Which pressure gives SrZn2Ge2 (I4/mmm) the lattice parameter a I wanted

To find the pressure that brings the lattice parameter a of SrZn2Ge2 (I4/mmm) to 4.3943 Å (within 0.0020 Å), I ran a series of PBE calculations in GPAW. My runs are limited to 0, 0.5, 1 and 1.5 GPa, with nothing in between.

At 0 GPa the first calculation gives 4.4328 Å. The result so far is too high, and pressure usually shortens the lattice parameters. That points to 1 GPa, and the run there gave 4.4061 Å. A linear estimate from the last two runs gives roughly 1.44 GPa, so the next run was at 1.5 GPa, the closest I can do, with 4.3937 Å. That falls inside the tolerance, and the search took three runs in total.

For reference, this is the full list of runs, in the order they were done.

| pressure (GPa) | a (Å) |
|---|---|
| 0 | 4.4328 |
| 1 | 4.4061 |
| 1.5 | 4.3937 |